# Setting thickness of a film with (100) faces to reach a chosen mean nearest-neighbour distance in Au (I4/mmm)

This brief records a search for the thickness of a film with (100) faces that brings the mean nearest-neighbour distance of Au (I4/mmm) to 2.7792 Å, to within 0.0010 Å, using LDA as implemented in Quantum ESPRESSO. Only the settings 5.1, 8.5, 11.9 and 15.2 Å are accessible to the calculations.

The first run, at 15.2 Å, gives 2.7858 Å.

An extreme setting was used for the first run, and the resulting value exceeded the target. The remaining settings all lie on one side of it. Of these, 11.9 Å came next and gave 2.7799 Å. This meets the target within the tolerance. The search concludes after two runs.